We have 14 crystals that contain indium and want one whose elastic constant C11 is 97.85 GPa, plus or minus 2.00 GPa. One candidate at a time, we calculate it with GFN1-xTB in tblite. The table below lists the volume per atom for every candidate, taken from earlier calculations.

| candidate | structure | volume per atom (Å³) |
|---|---|---|
| Al5In2P7 | I-4m2 | 22.849 |
| In4As3P | I-42m | 27.664 |
| InBi3Te3 | R3m | 30.350 |
| AlIn2AsP2 | I-4m2 | 24.776 |
| AlInP2 | P-4m2 | 23.749 |
| Ga2In5As3P4 | R3m | 25.504 |
| ScGa6InN8 | P-42m | 12.764 |
| AlGaIn2P4 | P-4m2 | 23.841 |
| AlGaInAs3 | P3m1 | 23.908 |
| In2AsP | F-43m | 27.237 |
| Al3Ga4InAs8 | R3m | 23.184 |
| In2AsP | I-42d | 27.244 |
| In7As3P4 | R3m | 27.148 |
| GaIn4AsP4 | R3m | 25.806 |

Earlier results for crystals that contain indium show that those with a larger volume per atom mostly have a lower elastic constant C11. That gives us a way to choose the next candidate. First we calculate AlGaInAs3. The result is 92.72 GPa. The result is below the target, so we pick a crystal with a smaller volume per atom, namely Al3Ga4InAs8 at 23.184 Å³, and get 97.21 GPa. With 97.21 GPa, Al3Ga4InAs8 is within the tolerance, and we can stop after two runs.